At which pressure does the change in volume per atom of RbMnCuN2 (P-4m2) reach -6.597 %, within 0.300 %? This is determined by calculations with PET-OMat-S in UPET. Calculations can be carried out at 1.5, 3, 4.5 and 6 GPa and at no other settings.

A first run at 1.5 GPa gives -2.455 %. Since the first run, at the outermost setting, came out too high, the search is confined to the settings on one side of it. The next run, at 3 GPa, gave -4.656 %.

The last two runs, joined by a straight line, put the target near 4.3 GPa. At 4.5 GPa, the nearest available setting, -6.632 % is obtained. The value is within the tolerance, and the search was stopped here, after three runs.

All runs are collected below in the order performed.

```
pressure (GPa)  change in volume (%)
1.5                           -2.455
3                             -4.656
4.5                           -6.632
```